### Screening crystals of space group Pm for a given longitudinal speed of sound

Question: which of 15 crystals of space group Pm reaches a longitudinal speed of sound of 4.89 km/s, within 0.20 km/s? Candidates are taken one by one and calculated with PET-OMat-S in UPET. We already have the mean atomic mass for all candidates, as listed here.

```
candidate     mean atomic mass (u)
AlGaIn4P6                    61.82
AlGaAsN                      46.41
Pd2Pt2Si3Ge                  94.99
IrRu3Si4                     75.97
YScAlGaN4                    35.82
SiGeSn4N8                    49.12
Co2Ni2SiGe3                  60.15
Cs7K5In2As6                  90.25
MnFe2CoB4                    33.60
AlGaTl4Sb6                  137.07
Ga3In3SbAs4P                 83.84
MgZnCd2Te3Se                 97.03
Co2NiPtGe4                   82.77
AlIn5SbAs4P                  87.79
Ti5Nb2NiSi8                  44.28
```

The choice is guided by a trend seen earlier for crystals of space group Pm. Those with a higher mean atomic mass mostly show a lower longitudinal speed of sound.

1. For MgZnCd2Te3Se, the first candidate, the result is 3.43 km/s.
2. Since the value lies below the target, we take IrRu3Si4, whose mean atomic mass is lower at 75.97 u. Its result is 6.30 km/s.
3. The linear estimate from the last two results is a mean atomic mass of about 86.32 u. The closest remaining candidate is AlIn5SbAs4P (87.79 u). It gives 4.04 km/s.
4. A linear estimate through the last two points gives a mean atomic mass of about 83.34 u. The remaining crystal closest to that is Ga3In3SbAs4P, at 83.84 u. It comes out at 4.20 km/s.
5. The value falls short, so the next choice is Co2NiPtGe4, with a lower mean atomic mass of 82.77 u. It comes out at 4.79 km/s.

Co2NiPtGe4 meets the target with 4.79 km/s, after five runs.